To find which of 11 films that contain oxygen reaches an electron affinity of 2.74 eV within 0.07 eV, we ran PBEsol calculations in Quantum ESPRESSO, one candidate at a time. Values of band gap for all candidates were available from earlier calculations:

| candidate | crystal structure | film | band gap (eV) |
|---|---|---|---|
| Ga3NO3(0001) | P6_3/m | 4.7 Å | 0.812 |
| Sb2O3(001) | Pccn | 10.8 Å | 1.911 |
| Mg2Si2SeO5(100) | – | 12 Å, Se at the surface | 0.706 |
| YCrO3(100) | Pnma | 8.3 Å | 0.314 |
| NaGeNO(100) | Pca2_1 | 5.6 Å | 2.210 |
| In2CuAuO4(010) | C2/m | 8.3 Å | 0.171 |
| Hf2N2O(101) | I4/mmm | 11.2 Å | 2.363 |
| LiYO2(010) | P2_1/c | 6.1 Å | 2.877 |
| TaAlO4(001) | C2/m | 12.3 Å | 3.877 |
| Mg2ZnSnO4(110) | I4mm | 4.3 Å | 2.073 |
| SiGeAs2O(010) | Cc | 12.7 Å | 0.835 |

We used a trend from earlier results for films that contain oxygen: those with a larger band gap mostly have a smaller electron affinity.

The search began with In2CuAuO4(010). Its electron affinity was 4.44 eV.

Too high. The next candidate, Hf2N2O(101), had a larger band gap of 2.363 eV and came out at 2.69 eV.

With 2.69 eV, Hf2N2O(101) met the target of 2.74 eV. The search took two runs.